The question here is at which strain along [11-20] under uniaxial stress the volume per atom of GeSb2Te4 (R3m) reaches 33.40 Å³, within 0.02 Å³. It is answered with rVV10 calculations in the unnamed plane-wave code. Calculations for this entry are available only at 0, +1, +2 and +3 %.

A first calculation at 0 % returns 33.25 Å³.

Given that stretching a crystal usually gives it more volume, a result that is too low calls for a move toward +2 %. The run there gives 33.53 Å³.

Taking a straight line through the previous two runs, the target falls at about +1.1 %, and the closest setting that can be used, +1 %, produces 33.39 Å³.

This meets the target of 33.40 Å³ within the tolerance, and the search is complete.